# Searching among crystals of space group P6_3/mmc for a given volume per atom

The task is to find, among 14 crystals of space group P6_3/mmc, a crystal whose volume per atom is 13.62 Å³ to within 0.10 Å³. Each candidate is calculated in turn with PBE+U, using VASP 6.6.1. The following table shows the known mean atomic mass of all candidates.

```
candidate	mean atomic mass (u)
Rb2CrSn3O9	48
BaSrMn2O6	43
Zn4CrAlO7	35
Ba3Fe2MoO9	51
TlNiO2	74
MnTlBO3	53
Mn4CrGaO7	35
Ba3Mn2MoO9	51
Ba3Ni2WO9	57
Ba3V2FeO9	48
GaTlCo4O7	48
Ba2Eu2Al5	79
KMnBO3	25
EuMg2Co9	61
```

Since earlier results for crystals of space group P6_3/mmc show that those with a higher mean atomic mass mostly have a larger volume per atom, we let the mean atomic mass guide our choice.

We begin the search with Ba2Eu2Al5, obtaining a volume per atom of 29.45 Å³. Since we are above the target, the next candidate should have a lower mean atomic mass. We choose KMnBO3, whose mean atomic mass is 25 u, and get 12.31 Å³. Since we are below the target, the next candidate should have a higher mean atomic mass. We choose Zn4CrAlO7, whose mean atomic mass is 35 u, and get 11.38 Å³. Contrary to the rule of thumb, Zn4CrAlO7 takes us further from the target. Clearly the mean atomic mass does not decide everything, and the search goes on. Because the value is below the target, we look for a higher mean atomic mass and take BaSrMn2O6 (43 u). Its result is 12.69 Å³. That falls short of the target, so we move to Ba3V2FeO9, which has a higher mean atomic mass of 48 u. The calculation gives 13.61 Å³. This matches the target of 13.62 Å³, so the search stops after five runs.